The question here is what strain along [010] under uniaxial stress brings the density of ZrHf2TaSe8 (P2/m) to 7.458 g/cm³, within 0.005 g/cm³. Runs with PBE+D3(BJ) in GPAW 26.7.0 are used to find it. Within this data set, results can only be looked up at -1, -0.5, 0, +0.5 and +1 %.

The search starts at 0 %, where the result is 7.503 g/cm³. The value so far is too high. Since stretching a crystal usually lowers its density, the next run uses +0.5 %, which gives 7.479 g/cm³. The last two runs define a straight line that meets the target at about +0.94 %. The nearest setting available is +1 %, where the calculation gives 7.455 g/cm³. The result is within the tolerance, so the search stops here.